Among 12 crystals of space group P-62m, a crystal with a formation energy of -0.843 eV/atom, within 0.050 eV/atom, is sought. Each candidate is calculated in turn with LAK using VASP.

Earlier calculations give the following values of mean nearest-neighbour distance for the candidates.

| candidate | mean nearest-neighbour distance (Å) |
|---|---|
| YAlNi | 2.71 |
| HfRhGe | 2.63 |
| ThK2F6 | 2.41 |
| Zr6FeS2 | 2.73 |
| HfRhSi | 2.58 |
| Al2Pd | 2.63 |
| ScTi5 | 2.94 |
| NaO | 1.94 |
| Al2Ni | 2.51 |
| KO | 2.10 |
| Zr6FeTe2 | 2.85 |
| ScTa5 | 2.97 |

Among crystals of space group P-62m, those with a larger mean nearest-neighbour distance have mostly had a higher formation energy in earlier results, and the search uses this as a guide.

The calculation for Zr6FeS2, chosen first, gives a formation energy of -0.602 eV/atom.

Too high. Moving to a smaller mean nearest-neighbour distance, the next candidate is HfRhGe (2.63 Å), with a result of -0.873 eV/atom.

The search ends here, since this crystal meets the target within the tolerance.